## Target mean nearest-neighbour distance of ReMoTe2S2 (Imm2) and the corresponding biaxial strain in the (001) plane

Calculations with r2SCAN in VASP 6.6.1 were used to find the biaxial strain in the (001) plane at which ReMoTe2S2 (Imm2) attains a mean nearest-neighbour distance of 2.4882 Å, within 0.0005 Å. Calculations can be performed only at the following settings: -1.6, -0.8, 0, +0.8 and +1.6 %.

The calculation at −0.8 %, the first of the series, gave 2.4912 Å. The result up to this point was too high. This, together with the fact that stretching a crystal usually moves its atoms apart, led to −1.6 % being calculated next, and 2.4884 Å was obtained. This lies within the tolerance, and the search was ended after two runs.